The aim is to establish the pressure for which the density of TiSi2 (Fddd) lies within 0.02 g/cm³ of 4.32 g/cm³. To this end, runs at several settings were made with PET-MAD-S 1.6 in UPET. The available settings are restricted to 0, 3, 6 and 12 GPa, and no intermediate values can be computed.

The search begins at 0 GPa, where the value obtained is 4.16 g/cm³. The next run uses 3 GPa and gives 4.25 g/cm³. This setting was chosen because the value so far was too low, and pressure raises the density.

A straight line through the last two runs reaches the target at about 5.3 GPa. The nearest available setting is 6 GPa, which gives 4.33 g/cm³. The result is thus close enough to the target, and the search is complete after three runs.